Tuning the Poisson's ratio of TiN (rock salt) by share of Ti replaced by Zr

The aim is to find the share of Ti replaced by Zr at which the Poisson's ratio of TiN (rock salt) reaches 0.2527, within 0.0010. Calculations with PBEsol in VASP 6.6.1 are used to answer this. Calculations are available only at 0, 25, 50, 75 and 100 %, so the question can be answered only for these settings.

At 0 %, the initial calculation yields 0.2291. Because the opening run at the extreme end of the range already produced a value below the target, the search could move in one direction only. At 50 % the result was 0.2417. A linear estimate based on the last two results gives about 94 %. At 100 %, the nearest available setting, the value is 0.2521. This lies within the tolerance, and the search ends.

A complete record of the runs, in the order they were made, is given below.

```
share replaced (%)	Poisson's ratio
0	0.2291
50	0.2417
100	0.2521
```